I wanted to know at which isotropic strain the width of the top valence band of ZnS (zinc blende) would come to 2.57 eV, within 0.02 eV. This was worked out with PBE calculations in the unnamed code. Runs were possible only at the settings -0.5, 0, +0.5, +2 and +3 %, so the calculations were limited to these values.

The first run, at 0 %, gave 2.63 eV.

The value was above the target. Since one run could not show the direction, a second run was made at +2 %, which gave 2.38 eV.

A linear estimate from the last two runs put the target at about +0.48 %. The closest setting available was +0.5 %, and the run there gave 2.57 eV.

This met the target of 2.57 eV within the tolerance, so the search was complete.